We have 14 crystals that contain oxygen and want the one whose density is 9.06 g/cm³, within 0.20 g/cm³. Each candidate gets its own PBE calculation in CP2K, one after another. Here is the mean atomic mass for each candidate, known before we start:

```
candidate     structure  mean atomic mass (u)
SrTiSeO2           Pmm2                  49.3
Bi2TeO2          I4/mmm                 115.5
KTeSeO6            Imma                  38.0
Al2GeSnO6            R3                  34.1
Sr2HfSnO6          I4/m                  56.8
CaTi2ZnO6        P4/mmm                  29.7
ScInCu2W4O16         C2                  53.3
Sr2NbBiO6          Pmm2                  57.3
ZnWO3              R-3c                  59.4
IrO2             rutile                  74.7
KNbO3               R3m                  36.0
Ba4Sb2O          I4/mmm                 115.5
NaCo2AgO4          C2/m                  39.1
TaNbVSbO10           Pm                  43.3
```

We lean on earlier results for crystals that contain oxygen here, which show that those with a higher mean atomic mass mostly also have a higher density.

First up is Sr2HfSnO6, which gives 6.78 g/cm³. We're below the target, so we pick IrO2, whose mean atomic mass of 74.7 u is higher. That gives 11.47 g/cm³. The linear estimate from the last two results is a mean atomic mass of about 65.5 u. Of those left, ZnWO3 is nearest, with 59.4 u, and it comes out at 9.08 g/cm³. That settles it: this crystal is the one we were looking for.